This section follows a search for the pressure that brings the Fermi velocity of InTe (rock salt) to 10.03 ×10⁵ m/s, with a tolerance of 0.08 ×10⁵ m/s, based on PBE runs in CP2K 2026.2. Runs are available at 0, 1.5, 3, 4.5 and 6 GPa and at no other settings, which means the setting in question can only be one of these.

The initial run is made at 0 GPa and gives 9.21 ×10⁵ m/s. With the first run placed at an extreme setting and its result too low, the remaining choices all lay on one side of it. The search therefore continued with 3 GPa, and the result there was 10.06 ×10⁵ m/s. Since the value is within the tolerance, the search ends at this run, having used two runs in total.